We want the mean nearest-neighbour distance of Ba2YTi3O8 (P4/mmm) at 2.1311 Å, within 0.0005 Å, and need the shear strain between [001] and [100] that gets us there. Method: PBE, program: Quantum ESPRESSO. The available settings are limited to 0, +1.5, +3 and +4.5 %, and the answer must be sought among these.

The first run, at 0 %, gives 2.1381 Å.

Since the first run already used an extreme setting and its value was too high, the search can only move one way. +1.5 % is next and gives 2.1348 Å.

Drawing a straight line through the last two points puts the target near +3.2 %. So next is +3 %: 2.1313 Å.

That matches 2.1311 Å within the tolerance. Search finished.